**Which share of P replaced by As gives Be2SiGeP4 (I-4) the wanted band gap**

Finding the share of P replaced by As at which the band gap of Be2SiGeP4 (I-4) is 0.506 eV, within 0.008 eV, took several PBEsol calculations in GPAW 26.7.0, which I describe below. Bear in mind that the calculations can be set up at 0, 25, 50, 75 and 100 % and at no other settings.

To begin with I tried 0 %, which gave 0.702 eV.
Since the starting run sat at the extreme end of the range and its result was already too high, the search could only move the other way. I tried 50 % next and got 0.561 eV.
From a linear estimate based on the last two runs, the target should lie near 70 %, so I went to the nearest available setting, 75 %, and got 0.527 eV.
A straight line through the last two runs reaches the target at about 90 %, and the nearest setting available is 100 %, which gave 0.506 eV.
Since this lies within the tolerance, the search was complete after four runs.